Question: which of 12 films that contain gallium reaches a band gap of 2.60 eV, within 0.07 eV? I compute candidates one by one using LDA in Quantum ESPRESSO 7.5.

Known mean nearest-neighbour distances from earlier calculations, one per candidate:

| candidate | crystal structure | film | mean nearest-neighbour distance (Å) |
|---|---|---|---|
| GaInO3(10-10) | P6_3/mmc | 5.7 Å | 1.94 |
| LiGaO2(11-20) | R-3m | 5.8 Å | 1.89 |
| Ga3SbAs2(10-10) | – | 10 Å, Sb at the surface | 2.44 |
| Al2Ga3As2P3(11-20) | R3m | 7.8 Å | 2.34 |
| AlGaO3(100) | C2/m | 11.5 Å | 1.83 |
| AlGa3O6(100) | – | 12 Å, Al at the surface | 1.84 |
| Al2Ga3P5(010) | Cm | 7.7 Å | 2.31 |
| Al2Ga5In3N10(11-20) | – | 8 Å, Al at the surface | 1.90 |
| Ga2O3(100) | C2/m | 5.9 Å | 1.85 |
| GaAgO2(11-20) | P3m1 | 4.6 Å | 1.90 |
| ScGaN2(11-20) | R-3m | 6.2 Å | 1.97 |
| InGaZnO4(11-20) | R3m | 6.6 Å | 1.92 |

Within films that contain gallium, earlier results link a larger mean nearest-neighbour distance to a smaller band gap in most cases. I let this steer the search.

Starting with GaInO3(10-10), I obtain 1.46 eV. Since the value falls short, I move to a smaller mean nearest-neighbour distance and choose AlGaO3(100) (1.83 Å). The result is 3.26 eV. A straight line through the last two results puts the target at a mean nearest-neighbour distance of about 1.87 Å. Of those left, LiGaO2(11-20) comes nearest (1.89 Å), and it gives 2.62 eV. This crystal fits the requirement. Search complete.